# Candidates among crystals of space group Immm for a required transverse speed of sound

Which of 14 crystals of space group Immm has a transverse speed of sound of 2.27 km/s, within 0.09 km/s? The transverse speed of sound is calculated with MACE-MPA-0 in MACE, one candidate at a time.

The mean nearest-neighbour distance of each candidate is known from earlier calculations and is listed in the following table.

```json
[
  {"candidate": "CoPd2Si6", "mean nearest-neighbour distance (Å)": 2.37},
  {"candidate": "CoNi2Ge6", "mean nearest-neighbour distance (Å)": 2.47},
  {"candidate": "LuSc2N3", "mean nearest-neighbour distance (Å)": 2.27},
  {"candidate": "CoRu2Si6", "mean nearest-neighbour distance (Å)": 2.34},
  {"candidate": "Ir3WO8", "mean nearest-neighbour distance (Å)": 2.00},
  {"candidate": "TaNbAl2O8", "mean nearest-neighbour distance (Å)": 1.96},
  {"candidate": "YSc2Sb3", "mean nearest-neighbour distance (Å)": 2.96},
  {"candidate": "TaBi2SbO8", "mean nearest-neighbour distance (Å)": 2.06},
  {"candidate": "CoPt2Si6", "mean nearest-neighbour distance (Å)": 2.38},
  {"candidate": "Ni3CuSn2", "mean nearest-neighbour distance (Å)": 2.54},
  {"candidate": "Y2ScSb3", "mean nearest-neighbour distance (Å)": 3.02},
  {"candidate": "In3Au", "mean nearest-neighbour distance (Å)": 2.97},
  {"candidate": "Fe3Pt2", "mean nearest-neighbour distance (Å)": 2.64},
  {"candidate": "Nb2PtSi2", "mean nearest-neighbour distance (Å)": 2.49}
]
```

For crystals of space group Immm, a lower transverse speed of sound has mostly been found together with a larger mean nearest-neighbour distance in earlier results, and candidates are chosen on this basis.

The first crystal calculated is TaNbAl2O8, with a transverse speed of sound of 4.24 km/s.

The value exceeds the target. Next, Fe3Pt2 is chosen for its larger mean nearest-neighbour distance (2.64 Å), and 2.26 km/s is obtained.

This is the crystal that was sought, and the search ends after two runs.